Screening sheets that contain iodine by ionisation energy

Target: an ionisation energy of 6.681 eV, within 0.050 eV, among 10 sheets that contain iodine. Candidates were calculated one by one with PBE+D3(BJ) in GPAW 26.7.0.

The table gives the band gap of each candidate, taken from earlier calculations.

```
candidate	form	band gap (eV)
Bi2PICl2	2 layers	1.1
AgI	2 layers	1.6
MgPb3I8	2 layers	2.5
HgI2	2 layers	1.5
TeI	single layer	0.8
PbI2	3 layers	2.3
AsI3	3 layers	2.0
SrIF	2 layers	4.5
CuI	2 layers	1.8
Cd2I3Cl	2 layers	2.1
```

Earlier results for sheets that contain iodine suggest that the ionisation energy is mostly higher where the band gap is larger, and the search uses this as a guide.

We began with Bi2PICl2, which gives 5.067 eV.

The value is too low, so the next candidate, SrIF, has a larger band gap (4.5 eV). It yields 6.709 eV.

That identifies the crystal sought, and no further candidates are needed.